Search over thickness of a hydrogen-capped film with (110) faces for SiC (zinc blende): the minimum direct gap should come to 2.36 eV within 0.04 eV. Calculations: LDA, GPAW. Runs are limited to 4.6, 6.1, 7.7 and 9.2 Å.

Starting at 4.6 Å, the result is 2.76 eV.

With the first run at one end of the range and its value too high, there is only one direction left to search. 6.1 Å comes next and yields 2.37 eV.

That is near enough to 2.36 eV, so the search ends after two runs.